# A crystal with a set density, sought among crystals of three elements

Which of 10 crystals of three elements has a density of 6.35 g/cm³, to within 0.10 g/cm³? To answer this, the density is calculated for one candidate at a time, with PBE+D3(BJ) in VASP.

The candidates, with their known mean atomic mass, are listed in the following table.

\begin{tabular}{lr}
\hline
candidate & mean atomic mass (u) \\
\hline
LiAlBr4 (P-4m2) & 59 \\
TaBi2Se3 (P3m1) & 139 \\
LaYTe6 (Amm2) & 124 \\
Sn4AsP3 (Pm-3m) & 80 \\
Hf2Br3Cl3 (Cm) & 88 \\
TaPBr (P-6m2) & 97 \\
Mo3Se5S (Cm) & 79 \\
PtWS4 (R3m) & 85 \\
TiMoSe4 (Pmma) & 77 \\
TaBrN (P-3m1) & 92 \\
\hline
\end{tabular}

Since earlier results for crystals of three elements show the density mostly to be higher when the mean atomic mass is higher, the candidates are chosen with this in mind.

The first candidate is Mo3Se5S, whose density comes out as 6.84 g/cm³. As the result lies above the target, the next choice is TiMoSe4, with a lower mean atomic mass of 77 u. It gives 6.30 g/cm³. This is the crystal that was sought, so the search stops after two runs.